This search seeks the strain along [100] under uniaxial stress at which the transverse strain of TaNbN2 (Pm) equals −0.50 % within 0.05 %, computed with PBEsol in VASP. The accessible settings are restricted to -2, -1, +1 and +2 %.

The first run, at −2 %, gives 0.54 %. With the value too high, the next step follows from physics: a crystal that is stretched in one direction usually shrinks across it. Hence +1 %, giving −0.25 %. From a straight line through the last two points, the target lies near +1.9 %. The run at +2 %, closest to it, yields −0.50 %. With this result within tolerance, the search for −0.50 % ends.